For 10 crystals of space group Ccce, the aim was to find one with a maximum zone-centre phonon frequency without LO shift of 105.0 cm⁻¹, within 9.0 cm⁻¹. The maximum zone-centre phonon frequency without LO shift was obtained one candidate at a time, with PBEsol in the unnamed plane-wave code.

Earlier calculations have already provided the mean nearest-neighbour distance of every candidate. These values are listed here:

| candidate | mean nearest-neighbour distance (Å) |
|---|---|
| Bi2SeO6 | 1.956 |
| In4Ni | 2.650 |
| Al4Pt | 2.537 |
| ZnAl4 | 2.528 |
| Al4Cu | 2.442 |
| Al4Pd | 2.537 |
| CuSn4 | 2.754 |
| AuSi4 | 2.450 |
| AuPb4 | 2.936 |
| In4Au | 2.835 |

Earlier results for crystals of space group Ccce show that those with a larger mean nearest-neighbour distance mostly have a lower maximum zone-centre phonon frequency without LO shift, and this was used to guide the choice of candidates.

The first candidate taken was Al4Pt, and its maximum zone-centre phonon frequency without LO shift came out as 365.7 cm⁻¹. To bring the result down, AuPb4 was taken next, as its mean nearest-neighbour distance of 2.936 Å is larger. It gave 110.3 cm⁻¹. The tolerance is met, so this is the crystal that was being looked for.